**Finding a target maximum zone-centre phonon frequency without LO shift among crystals that contain nitrogen**

We search among 11 crystals that contain nitrogen for one with a maximum zone-centre phonon frequency without LO shift of 544 cm⁻¹ within 7 cm⁻¹, computing one candidate after the other with PET-MAD-S 1.6 in UPET 0.3.1.

Each candidate comes with a known mean atomic mass, listed below.

\begin{tabular}{lrr}
\hline
candidate & structure & mean atomic mass (u) \\
\hline
TiSiN2 & P4/nmm & 26.0 \\
Al3In3Sb5N & P3m1 & 87.4 \\
Nb6CN5 & P2/m & 53.3 \\
TiWN & P3m1 & 81.9 \\
TaNbN2 & Pc & 75.5 \\
NbMo3N4 & P-6m2 & 54.6 \\
Zr2Ti3N5 & C2/m & 39.6 \\
ZrHf2C2N & P3m1 & 81.0 \\
AlGa3In4SbN7 & Pm & 57.2 \\
Hg2NF & R3m & 108.5 \\
AlW2N & P6\_3/mmc & 102.2 \\
\hline
\end{tabular}

To choose candidates, we use a trend from earlier results: among crystals that contain nitrogen, a higher mean atomic mass mostly comes with a lower maximum zone-centre phonon frequency without LO shift.

1. First we compute Hg2NF and find a maximum zone-centre phonon frequency without LO shift of 440 cm⁻¹.
2. Too low, so we turn to a lower mean atomic mass and pick ZrHf2C2N (81.0 u). The result is 635 cm⁻¹.
3. Fitting a straight line to the last two results places the target at a mean atomic mass of about 93.8 u. Al3In3Sb5N, at 87.4 u, is the closest of those left, and its result is 544 cm⁻¹.

That matches the target 544 cm⁻¹ within the tolerance, and the search stops at this crystal after three runs.